### Choosing the share of Se replaced by Te for a desired volume per atom in ZnIn2Se4 (I-42m)

The volume per atom of ZnIn2Se4 (I-42m) depends on the share of Se replaced by Te, and the task is to find the setting at which it equals 28.4 Å³ within 0.3 Å³. All calculations use r2SCAN in VASP. Only the settings 0, 25, 50, 75 and 100 % are available for the runs.

As a starting point, a run at 0 % yields 27.6 Å³. The search began at one of the two extreme settings, and the value obtained there was too low. This leaves only the settings on a single side as options, and 25 % was run next. It gave 29.3 Å³. No available setting meets the target. The neighbouring settings 0 % and 25 % give results on either side of 28.4 Å³, but both lie outside the tolerance. Of the two, 0 % comes closer, with 27.6 Å³, and a linear interpolation between them places the target at about 12 %.